We screened 10 crystals that contain aluminium for a volume per atom of 21.011 Å³, within 0.600 Å³, by calculating one candidate at a time with MACE-MPA-0 in MACE 0.3.16. Each candidate is listed below together with its known mean atomic mass.

```
candidate      structure  mean atomic mass (u)
AlIn2Sb3           P-3m1                   104
Al2Co          CdI2 type                    38
AlN             P4_2/mnm                    20
Zr3Al         Cu3Au type                    75
Al4Ga3P7             R3m                    38
Al2In3P5             R3m                    55
AlGa6InAs8            Pm                    72
AlAg           CsCl type                    67
AlGaIn2As2P2        Fmm2                    67
Mg3Al2SnO8            Cm                    27
```

Candidates were chosen according to earlier findings for crystals that contain aluminium, in which a higher mean atomic mass mostly accompanied a larger volume per atom.

We began with AlGaIn2As2P2, which gave 24.959 Å³.

Since the value exceeded the target, the next candidate was chosen with a lower mean atomic mass. The calculation for Al2In3P5 (55 u) yielded 24.140 Å³.

The value lay above the target, and the search moved to a lower mean atomic mass. The candidate Al4Ga3P7, with a mean atomic mass of 38 u, gave 20.809 Å³.

This crystal was therefore identified as the one sought, and the search ended after three runs.